This memo sets out a search among 10 crystals that contain aluminium for a band gap of 1.0 eV within 0.1 eV, calculating one candidate at a time with PBE+D3 in GPAW. Before these calculations, all structures had been relaxed using PBE.

Known values of mean atomic mass for the candidates are as follows.

\begin{tabular}{lrr}
\hline
candidate & structure & mean atomic mass (u) \\
\hline
Al2GaN3 & Cm & 27.62 \\
AlGa5As6 & P3m1 & 68.76 \\
AlBAs2 & P-4m2 & 46.91 \\
AlGa2N3 & Cmc2\_1 & 34.74 \\
AlInP2 & F-43m & 50.94 \\
AlN & P6\_3/mmc & 20.49 \\
Al2SbP2N & I-4m2 & 41.95 \\
AlIn3P4 & Cm & 61.92 \\
AlGa2InSb4 & Pm & 96.04 \\
Al3InAs4 & Pm & 61.93 \\
\hline
\end{tabular}

In crystals that contain aluminium, earlier calculations show the band gap tending to be smaller when the mean atomic mass is higher. Candidates are chosen with this in mind. First candidate: AlGa2InSb4, giving a band gap of 0.0 eV. Next comes AlGa5As6, chosen for its lower mean atomic mass of 68.76 u because the last result was too low, and it yields 0.4 eV. From the last two results, a linear estimate puts the target at a mean atomic mass of roughly 27.84 u. Among those left, Al2GaN3 is nearest with 27.62 u. It yielded 3.2 eV. The last two results, joined by a straight line, point to a mean atomic mass of about 59.94 u. AlIn3P4, with 61.92 u, is the closest remaining candidate and gives 1.0 eV. That identifies the crystal sought. The search is complete after four runs.